## Selection by band gap from crystals that contain gallium

This section searches 10 crystals that contain gallium for a band gap of 2.673 eV ± 0.100 eV. Calculations use RPBE in SIESTA, one candidate at a time. Input structures: relaxed with PBEsol. Known values of mean atomic mass for all candidates:

| candidate | mean atomic mass (u) |
|---|---|
| GaInCu2O4 (P-3m1) | 47 |
| AlGa2InO6 (R3) | 38 |
| AlGaPt (R-3m) | 97 |
| Sc2Ga3In3O12 (R3) | 42 |
| ScGaN2 (P3m1) | 36 |
| AlGa2InS6 (R3) | 47 |
| CsGaRe2O6 (P4/mmm) | 67 |
| AlGa2InSe6 (R3) | 76 |
| GaAgTe2 (R-3m) | 108 |
| Al2Ga2InSb5 (R3m) | 92 |

Among crystals that contain gallium, a higher mean atomic mass has mostly gone with a smaller band gap in earlier results, and the search uses this.

The search starts with AlGaPt, which gives 0.000 eV. Since the value is below the target, AlGa2InO6 is chosen for its lower mean atomic mass (38 u). Result: 2.793 eV. Linear estimate from the last two results: mean atomic mass ≈ 41 u. Nearest remaining candidate: Sc2Ga3In3O12 (42 u), result 2.676 eV. This is the crystal being searched for, and the search ends.